Problem: which of 11 films that contain gallium has a work function of 4.80 eV, within 0.05 eV? The work function is calculated with PBEsol in GPAW, one candidate at a time. Known mean nearest-neighbour distances of the candidates, from earlier calculations, are listed below.

| candidate | crystal structure | film | mean nearest-neighbour distance (Å) |
|---|---|---|---|
| TaAlGa2(100) | I-4m2 | 7.6 Å | 2.672 |
| GaSb(100) | I-4m2 | 13.6 Å | 2.793 |
| GaFe3(110) | Fm-3m | 6.0 Å | 2.443 |
| LiGaGe(11-20) | P6_3mc | 6.3 Å | 2.602 |
| YGaPb(10-10) | P-62m | 13.3 Å | 2.846 |
| Nb4GaSe8(001) | F-43m | 15.5 Å | 2.483 |
| Ga2Fe3Ru3(110) | – | 8 Å, Ru at the surface | 2.490 |
| Ti2Ga3Si3(100) | – | 8 Å, Si at the surface | 2.606 |
| HfTa2Ga2Si2Ge2(001) | – | 13 Å, Ga at the surface | 2.628 |
| Ga3InC3(11-20) | P-6m2 | 8.6 Å | 2.004 |
| SrAlGa(11-20) | P-6m2 | 6.6 Å | 2.810 |

To choose the next candidate, use the trend seen earlier for films that contain gallium: those with a larger mean nearest-neighbour distance mostly have a smaller work function.

The search begins with Ti2Ga3Si3(100), which gives 4.48 eV.

That is too low, so a crystal with a smaller mean nearest-neighbour distance comes next: GaFe3(110), with a mean nearest-neighbour distance of 2.443 Å. It gives 4.81 eV.

The search therefore ends here, after two runs, with the crystal that reaches 4.80 eV.